## Which value of the pressure gives ZrTiO4 (P-4m2) the required density

We want the pressure that brings the density of ZrTiO4 (P-4m2) to 5.623 g/cm³, with a tolerance of 0.010 g/cm³. To find it, we run calculations with PBEsol in Quantum ESPRESSO 7.5 at several settings. Keep in mind that results can be obtained for 0, 2, 4, 6 and 8 GPa only, so those are the settings we can check.

As a starting point we take 0 GPa, which gives 5.405 g/cm³. With the result too low, we use a piece of physics: pressure raises the density. That puts the next setting at 2 GPa, and the calculation gives 5.465 g/cm³. Using a linear estimate through the last two points gives about 7.3 GPa. The nearest setting is 8 GPa, and there the value is 5.628 g/cm³. That is close enough to the target of 5.623 g/cm³, and we can stop.